Let's find, for BN (zinc blende), the share of B replaced by Al at which the volume per atom is 7.10 Å³, allowing 0.20 Å³ either way. The calculations are done with PBE in VASP 6.6.1. Before guessing, remember that the setting can only be 0, 25, 50, 75 and 100 %, because those are the runs we are able to do.

At 75 %, the first calculation comes out at 9.38 Å³. The result is too high. To find out which way to go, we need a second point, taken at 25 %, and it comes out at 7.07 Å³. Close enough to 7.10 Å³, and the search ends after two runs. To get exactly 7.10 Å³, interpolation between the runs suggests about 25.6 %.